A target effective hole mass among crystals of space group R3

Among 13 crystals of space group R3, which one has an effective hole mass of 2.20 mₑ? The tolerance is 0.10 mₑ. Candidates are calculated one after another with PBEsol in VASP. The minimum direct gap of each candidate is known from earlier calculations. The values are listed below.

```
candidate     minimum direct gap (eV)
LaScAlBiO6                       2.67
Li4TaV2BiO12                     1.53
YAl2Ga5O12                       3.25
LuAlGa2S6                        1.34
LiTa2AuO6                        1.65
ZrTiCd2O6                        2.39
ScGa5N6                          2.20
Li2TaPO6                         4.03
Al2S3                            2.01
Y2ScBiO6                         3.20
Ga2InP3                          0.91
NaLiTaNbS6                       0.80
NaLiTaNbSe6                      0.40
```

For crystals of space group R3, earlier results link the minimum direct gap and the effective hole mass. Where the minimum direct gap is larger, the effective hole mass is mostly larger. This guides the selection.

The first candidate is ZrTiCd2O6. Its effective hole mass comes out as 1.52 mₑ.

Too low, so we move to a larger minimum direct gap. The candidate is LaScAlBiO6, at 2.67 eV. The calculation yields 2.17 mₑ.

This is the crystal that was looked for. No further candidates need to be checked.